Which of these 11 crystals of four elements has a shear modulus of 168.0 GPa, to within 3.0 GPa? We work through them one at a time with PBEsol in VASP.

For each candidate, the volume per atom is known from earlier calculations and is given in the following table.

| candidate | structure | volume per atom (Å³) |
|---|---|---|
| Zr3HfNi4Sn4 | P-43m | 18.6 |
| CaSn3SeS3 | P4/mmm | 24.2 |
| ScInCdO4 | R3m | 13.7 |
| SrCdSnH2 | P3m1 | 18.4 |
| MgZn2Se2S | I-4m2 | 22.4 |
| TiNb2CN2 | P-6m2 | 10.5 |
| Ca6AsP2I3 | C2/m | 29.0 |
| AlB2AsP2 | I-4m2 | 15.0 |
| GaB5As3P3 | P3m1 | 13.8 |
| Lu2AsPO8 | I-4m2 | 11.8 |
| Al3Ga2SbAs4 | R3m | 24.1 |

For crystals of four elements, earlier results show a shear modulus that is mostly lower where the volume per atom is larger. We let this guide which candidate to try. Our first calculation is for CaSn3SeS3: 31.1 GPa. Too low. The next candidate is TiNb2CN2, with a smaller volume per atom of 10.5 Å³, and it gives 168.2 GPa. This is close enough to the target of 168.0 GPa, and the search ends with this crystal after two runs.